Among 14 crystals of space group P3m1 that contain nitrogen, I looked for one with a bulk modulus of 225 GPa (within 5 GPa), calculating candidates one by one with PET-MAD-S 1.6+D3(BJ) in UPET 0.3.1.

The table below gives the formation energy of the candidates, taken from earlier calculations.

| candidate | formation energy (eV/atom) |
|---|---|
| MgGeN2 | −0.598 |
| YAlGaN3 | −1.122 |
| GaInAsN | −0.168 |
| AlBPN | −0.881 |
| InBPN | −0.284 |
| ScGaInN3 | −0.832 |
| GaAlN2 | −1.204 |
| Al2BP2N | −0.596 |
| AlGaInN3 | −0.760 |
| YAlInN3 | −1.050 |
| ZnSiN2 | −0.732 |
| Al2PN | −0.858 |
| Zn2NCl | −0.480 |
| GaBPN | −0.551 |

For crystals of space group P3m1 that contain nitrogen, previous results indicate that the formation energy and the bulk modulus tend to move in opposite directions: where the formation energy is higher, the bulk modulus is mostly lower. This informs the order of candidates.

For the first candidate, InBPN, the bulk modulus comes out as 139 GPa. Too low, so ScGaInN3 was next, as its formation energy of −0.832 eV/atom is lower. The result was 224 GPa. This crystal is accordingly the one that was being looked for, and no further candidates need to be examined.